Using UPET with PET-OMAD-S, we determined which biaxial strain in the (001) plane brings the in-plane stress of VCoSi (Pnma) to 10.53 GPa, allowing a deviation of 1.00 GPa. Runs are available at -3, -1.5, +1.5 and +3 % and at no other settings.

At +1.5 %, the calculated value is 5.45 GPa.

Given that more stretching needs more tensile stress, and that the value found so far is too low, the search continues at +3 %. The result there is 10.26 GPa. This meets the target of 10.53 GPa: at +3 %, the value is 10.26 GPa. In total, two runs were required.